Calculations with GPAW at the PBE+D3(BJ) level are employed to determine the pressure at which the lattice parameter a of ReMoS4 (P-6m2) equals 3.1146 Å within 0.0010 Å. In practice this question can only be addressed at 0, 0.5, 1, 1.5 and 2 GPa, since these are the only settings at which runs are possible.

The search begins at 0 GPa, where the result is 3.1362 Å. The result so far was too high, and since pressure usually shortens the lattice parameters, the next run used 0.5 GPa, which gave 3.1302 Å. Linear estimation from the two most recent results places the target near 1.80 GPa. The closest setting on offer is 2 GPa, where the result is 3.1141 Å. This lies within the tolerance, and the search ended there.